At what biaxial strain in the (001) plane does the in-plane stress of Ba2ZrTiO6 (P4/mmm) come to 3.9 GPa, within 0.9 GPa? I answered this with PBEsol calculations in VASP. Only a fixed set of settings was available for the calculations, namely -2.4, -1.2, +1.2 and +2.4 %, so the answer has to be one of these.

Starting at +2.4 % gives a value of 7.6 GPa. It is known that more stretching needs more tensile stress. As the result up to this point was too high, this pointed towards −1.2 %, which gave −4.6 GPa. A linear estimate from the last two runs puts the target at roughly +1.3 %, so the next run was at +1.2 %, the closest setting available. It gives 4.1 GPa. As this falls within the tolerance, no further runs were needed.